Aim: find the pressure at which PtSi (Pnma) has a maximum zone-centre phonon frequency without LO shift of 422 cm⁻¹, within 2 cm⁻¹, using PET-MAD-S 1.6 in UPET 0.3.1. Settings are limited to 0, 3, 6 and 12 GPa.

First run at 0 GPa: 382 cm⁻¹. The opening run took the outermost setting and fell short of the target. This leaves a single direction open. Moving to 6 GPa gives 400 cm⁻¹.

A straight line through the two latest runs hits the target at about 13.3 GPa. At 12 GPa, the nearest available setting, the result is 421 cm⁻¹. With this result inside the tolerance, the search is complete.